Target: a lattice parameter c of 6.314 Å for Zr2SN2 (P-3m1), within 0.006 Å. The pressure is varied in PET-OMAD-S runs with UPET 0.3.1. Runs are possible only at 0, 2, 4 and 8 GPa.

First run at 0 GPa: 6.351 Å.

Because pressure usually shortens the lattice parameters, a value that is too high points to 4 GPa as the next setting. It gives 6.287 Å.

A straight line through the two latest runs hits the target at about 2.3 GPa. At 2 GPa, the nearest available setting, the result is 6.318 Å.

The result is within tolerance, which ends the search after three runs.